# Search among crystals that contain phosphorus for a specified value of the Debye temperature

The task is to identify which of 14 crystals that contain phosphorus has a Debye temperature of 497 K within 20 K. Candidates are calculated one after another with PET-OMAD-S, using UPET.

The following table lists the volume per atom of the candidates as determined in earlier calculations.

```
candidate   structure  volume per atom (Å³)
B5As2PN2          R3m                10.026
AlBSbP            R3m                19.204
TaNb3P4            C2                15.540
In6AsP5            Cm                25.863
La4AsP3         Pm-3m                27.523
Cs2AuPCl6      P4/mmm                26.550
Al3InP4         P-4m2                21.590
Al4AsP3         I-42m                21.028
Cd2Sn2As3P         C2                27.201
Al2Ga4P3N3       P3m1                15.093
Ga3InP4         I-42m                21.338
KMgP           P4/nmm                24.505
AlGa4As2P3         Cm                21.159
InB3P4          P-43m                14.616
```

For crystals that contain phosphorus, a larger volume per atom has been found in earlier results to go mostly with a lower Debye temperature, and the selection was guided accordingly.

The first candidate is Al3InP4, for which a Debye temperature of 417 K is obtained. Since the value is too low, the search moves to a smaller volume per atom. For AlBSbP, with 19.204 Å³, 440 K is obtained. The straight line through the latest two results reaches the target near a volume per atom of 13.291 Å³. InB3P4, whose volume per atom of 14.616 Å³ is the closest of the remaining candidates, is calculated next and gives 580 K. A straight line through the last two results places the target at a volume per atom of about 17.336 Å³. Of the remaining candidates, TaNb3P4 (15.540 Å³) comes closest and gives 469 K. As the value falls short of the target, a candidate with a smaller volume per atom is chosen, namely Al2Ga4P3N3 (15.093 Å³), which yields 483 K. This crystal is thus the one sought, and no further candidates were calculated. In total, five runs were made.